Calculations with MACE-MPA-0 in MACE 0.3.16 were used to find at which biaxial strain in the (001) plane the volume per atom of WSiC2 (I-42d) came to 11.57 Å³, within 0.01 Å³. The settings open to the runs were limited to -2, -1, 0, +1 and +2 %.

The search began at 0 %, which gave 11.68 Å³. The last value was too high. The next setting, −1 %, was taken from the side indicated by the fact that stretching a crystal usually gives it more volume, and the run gave 11.63 Å³. A linear estimate from the last two runs put the target at about −2.2 %, so the next run was at −2 %, the closest setting available. It gave 11.57 Å³. This met the target within the tolerance. In all, three runs were made.

The runs described above are collected in the table below, in the order in which they were performed.

| strain (%) | volume per atom (Å³) |
|---|---|
| 0 | 11.68 |
| −1 | 11.63 |
| −2 | 11.57 |